Picking from crystals of four elements the crystal closest to a target minimum optical phonon frequency

We look among 11 crystals of four elements for one whose minimum optical phonon frequency is 115.1 cm⁻¹, to within 6.0 cm⁻¹. Each candidate is calculated separately with PET-OMAD-S in UPET.

Here is the bulk modulus of each candidate, known from earlier calculations:

```
candidate   structure  bulk modulus (GPa)
CaTiPN            R3m               125.1
Sc2ZnCuSi4      P-4m2                96.1
Hg6TeSe3S2         C2                49.8
TiNbCN         P4/mmm               275.1
NbWSi3Ge         Amm2               181.2
CdAg2GeSe4      I-42m                53.6
ZrSi3Ge3C        P3m1                92.9
Y2Sc3AlN6          Cm               179.6
Cd3HgTeSe3       P3m1                47.6
CaZrPN            R3m               116.8
NbAs2PI2         Imm2                20.3
```

Earlier results for crystals of four elements show that those with a higher bulk modulus mostly have a higher minimum optical phonon frequency. That guides the choice here.

The first crystal calculated is CaZrPN. Result: 140.7 cm⁻¹.

The result is above the target, so we move to a lower bulk modulus. ZrSi3Ge3C has 92.9 GPa and gives 53.7 cm⁻¹.

Linear estimate from the last two results: a bulk modulus of about 109.8 GPa. The closest remaining candidate is Sc2ZnCuSi4 (96.1 GPa). Result: 112.5 cm⁻¹.

That matches the target of 115.1 cm⁻¹, so this crystal is the one, found after three runs.